Target: a surface energy of 2.291 J/m², within 0.080 J/m². Candidates: 14 films that contain magnesium. Method: PBEsol in GPAW, one candidate per run.

Known values of mean nearest-neighbour distance from earlier calculations:

| candidate | crystal structure | film | mean nearest-neighbour distance (Å) |
|---|---|---|---|
| MgZn2O3(001) | Immm | 18.0 Å | 2.09 |
| MgGeAs2(110) | I-42d | 4.2 Å | 2.40 |
| MgCuBi(110) | half-Heusler | 9.0 Å | 2.67 |
| MgHg2Te3(100) | I-4m2 | 9.2 Å | 2.76 |
| MgGeN2(11-20) | R-3m | 8.9 Å | 1.99 |
| MgTa2O6(001) | P4_2/mnm | 13.8 Å | 1.93 |
| LiMgPdSn(110) | F-43m | 9.1 Å | 2.71 |
| MgTiAu2Ge2(11-20) | R3m | 6.4 Å | 2.57 |
| Mg2ZnO3(10-10) | P-3m1 | 5.2 Å | 1.97 |
| MgS2(11-20) | R-3m | 3.9 Å | 2.21 |
| MgGeSb2(11-20) | P3m1 | 8.9 Å | 2.63 |
| BaMgGe(100) | P4/nmm | 6.9 Å | 2.94 |
| MgCu2O3(010) | Pmmn | 18.7 Å | 1.95 |
| La2MgTiO6(010) | P2_1/c | 8.4 Å | 2.02 |

In earlier results for films that contain magnesium, a lower surface energy mostly comes with a larger mean nearest-neighbour distance. Candidates are chosen with this in mind.

We start with MgTiAu2Ge2(11-20). It gives 1.259 J/m². Since the value is too low, we try MgZn2O3(001). Its mean nearest-neighbour distance of 2.09 Å is smaller. The result is 1.760 J/m². Below the target, the search moves to a smaller mean nearest-neighbour distance and takes MgTa2O6(001) (1.93 Å). This gives 2.265 J/m². This is the crystal sought. In total, three runs were made.